PBE calculations in GPAW locate the strain along a shortest lattice vector under uniaxial stress that gives MoS2 (single layer) an electron affinity of 4.361 eV, within 0.010 eV. The setup permits calculations at -2, -1, 0, +1 and +2 % and at no other settings.

We start at 0 % and obtain 4.300 eV.

That is too low, and one run does not show which way to go, so the second run uses +2 %. It gives 4.411 eV.

A straight line through the last two runs reaches the target at about +1.1 %. The nearest available setting is +1 %, which gives 4.358 eV.

This is close enough to 4.361 eV to meet the tolerance, so no further runs follow.

All runs described so far appear in the table below in the order they were made.

```
strain (%)  electron affinity (eV)
0                            4.300
2                            4.411
1                            4.358
```